Target: volume per atom of 19.998 Å³ for MnBi (NiAs type), within 0.030 Å³. Setting to vary: biaxial strain in the (11-20) plane. Calculations with LDA in VASP. We can compute at -2.25, -1.5, -0.75 and 0 % and at no other settings.

Initial setting −2.25 %. Got 19.831 Å³. Value too low at this point. Stretching a crystal usually gives it more volume, so we try −0.75 % next. The run gives 20.185 Å³.

From a straight line through the last two results: about −1.54 %. Nearest setting, −1.5 %, gives 20.008 Å³. This is within the tolerance of the target. The search ends.